Among 15 crystals of three elements, we search for one with a minimum direct gap of 1.56 eV, within 0.08 eV, calculating each candidate in turn with PBEsol in GPAW 26.7.0.

Each candidate's formation energy comes from earlier calculations and appears in the table below.

| candidate | structure | formation energy (eV/atom) |
|---|---|---|
| Cs2GeSe3 | C2/m | -0.90 |
| ZrSn3S8 | R-3m | -0.68 |
| Li2HgI4 | P-42m | -1.01 |
| Ti2Ag5F13 | C2/m | -2.10 |
| MgHgS2 | P3m1 | -0.82 |
| GeSnO4 | I-4 | -1.49 |
| Zn2SnO4 | spinel | -1.48 |
| ScCu3S3 | R-3 | -0.86 |
| Zr3TiO8 | P-4m2 | -3.36 |
| GaBAs2 | R3m | 0.06 |
| HfSn3O8 | P2/m | -2.20 |
| Na5AgTe3 | P-62m | -0.63 |
| BeHgS2 | P3m1 | -0.52 |
| NaSbS3 | R3c | -0.33 |
| Zn3CdTe4 | Pm | -0.38 |

For crystals of three elements, earlier results link the two properties in opposite directions: where the formation energy is higher, the minimum direct gap is mostly smaller. That pattern steers the search. The first candidate is Zr3TiO8, and its minimum direct gap comes out at 2.34 eV. To bring the value down, we try HfSn3O8, with a formation energy of -2.20 eV/atom, which is higher. It returns 1.59 eV. The result meets the target of 1.56 eV, so this crystal is the answer.